The question is which of 13 crystals that contain sulfur has a refractive index of 2.230, within 0.030. The refractive index is calculated with r2SCAN in the unnamed plane-wave code, one candidate after the other.

The following table gives the known band gap of the candidates. All values are from earlier calculations.

| candidate | structure | band gap (eV) |
|---|---|---|
| NaGaSnS4 | I-4 | 2.89 |
| ZnS | P6_3mc | 2.72 |
| Y2S3 | P-3m1 | 2.17 |
| Na2SO4 | Fddd | 5.94 |
| Y2CdS4 | spinel | 1.58 |
| HfS2 | P2_1/c | 1.23 |
| La4TeSO4 | Cmmm | 2.79 |
| Lu4SO5 | C2 | 4.11 |
| In2Se2S | P1 | 1.68 |
| MgS | rock salt | 3.46 |
| Ag3SbS3 | R3c | 1.12 |
| GaS | Pnnm | 2.13 |
| KSbS2 | C2/c | 1.82 |

The choice follows a trend seen in earlier results for crystals that contain sulfur. When the band gap is larger, the refractive index is mostly lower.

The first candidate is La4TeSO4. Its refractive index comes out as 2.377. This is too high. So a crystal with a larger band gap is next: MgS, with 3.46 eV. It gives 2.213. This is the one that was looked for. The search stops after two runs.